For TiH (P4_2/mmc), we seek the biaxial strain in the (001) plane at which the maximum zone-centre phonon frequency without LO shift comes to 1507.11 cm⁻¹ within 4.00 cm⁻¹, using PBEsol calculations in VASP. Calculations are available only at -2.4, -1.2, 0, +1.2 and +2.4 %, so the answer must be chosen from these settings.

In the first run, at 0 %, the value obtained is 1460.29 cm⁻¹. The value is below the target. As a single point gives no direction, the next run is at +2.4 %, which yields 1424.94 cm⁻¹. A straight line through the two latest results gives about -3.2 % for the target. The nearest available setting, -2.4 %, yields 1509.89 cm⁻¹. This meets the target of 1507.11 cm⁻¹ within the tolerance, and no further runs are needed.